**Finding the biaxial strain in the (001) plane that gives AlIn7N8 (Pm) the wanted volume per atom**

Using PBE in VASP, we look for the biaxial strain in the (001) plane at which AlIn7N8 (Pm) has a volume per atom of 15.546 Å³, give or take 0.020 Å³. We can only run the calculation at -1, -0.5, 0, +0.5 and +1 %.

We start at -0.5 %, which gives 15.233 Å³. The value so far is too low. Since stretching a crystal usually gives it more volume, the next setting to try is 0 %, which gave 15.335 Å³. Drawing a straight line through the last two results puts the target at about +1.03 %. We run at +1 %, the closest setting available, and get 15.532 Å³. That is inside the tolerance for a target of 15.546 Å³, so we stop after three runs.